We search 9 crystals of space group R3m for a maximum instantaneous d-shell moment of 1.91 μB, within 0.02 μB. One candidate is calculated at a time, with PBEsol+DMFT in w2dynamics 1.1.5 on the bands of Quantum ESPRESSO 7.5. The structures used here come from an earlier relaxation with r2SCAN+D3(BJ). DMFT describes the paramagnet at 600 K.

Below is the maximum lasting d-shell moment for each candidate. These values come from earlier calculations.

```
candidate  max. lasting moment of a d shell (μB)
MoSe2                                        0.0
NbSe2                                        0.3
VSe2                                         0.6
NbVSe4                                       0.7
TiS2                                         0.0
NbO2                                         0.3
NbTe2                                        0.3
NbS2                                         0.2
MoSeS                                        0.0
```

In earlier results for crystals of space group R3m, the maximum lasting d-shell moment and the maximum instantaneous d-shell moment mostly rise together. A larger maximum lasting d-shell moment points to a larger maximum instantaneous d-shell moment. This guides the search.

First we calculate MoSeS. The maximum instantaneous d-shell moment is 1.74 μB. Below the target, so we move to a larger maximum lasting d-shell moment. NbSe2 has 0.3 μB and gives 1.71 μB. The result for NbSe2 moved away from the target, against the rule of thumb. So maximum lasting d-shell moment is not all that counts. The search goes on. To raise the value, the next candidate is VSe2, with a larger maximum lasting d-shell moment of 0.6 μB. Its result is 1.92 μB. This is the one that was looked for. The search stops after three runs.